Target: a volume per atom of 14.257 Å³, with a tolerance of 0.300 Å³, from a pool of 13 crystals that contain nickel. We calculate candidates one by one with SevenNet-0 in SevenNet.

We already have the mean atomic mass of each candidate, shown below.

| candidate | mean atomic mass (u) |
|---|---|
| NiPd2Sn (Pmmn) | 97.56 |
| ScNiGe (P-62m) | 58.76 |
| Ni8SiGe3 (P-6m2) | 59.63 |
| Co3Ni3Ru2 (P4mm) | 69.38 |
| Ni3PdSi2Ge2 (Pm) | 60.49 |
| Fe2CoNi3B6 (Amm2) | 34.30 |
| HfNi2 (cubic Laves) | 98.63 |
| Ce2InNi2 (P4/mbm) | 102.49 |
| NiPd2PtGe4 (Pm) | 94.64 |
| BaNi2P2 (I4/mmm) | 63.33 |
| Ni2PdPtSi4 (Pm) | 66.40 |
| CoNi3Si8 (Pmmm) | 38.31 |
| MnInNi2 (P4_2/mmc) | 71.79 |

Among crystals that contain nickel, a higher mean atomic mass has mostly gone with a larger volume per atom in earlier results. That guides which candidate we try.

1. The first calculation, for NiPd2Sn, gives a volume per atom of 15.479 Å³.
2. Too high. We move to a lower mean atomic mass and take NiPd2PtGe4, with 94.64 u, which gives 15.861 Å³.
3. Against the rule of thumb, NiPd2PtGe4 landed further from the target. The mean atomic mass clearly is not the whole story, so we keep going. Since that is too high, we choose MnInNi2, with a lower mean atomic mass of 71.79 u, and obtain 14.058 Å³.

That is close enough to 14.257 Å³. This crystal is the answer, and the search took three runs.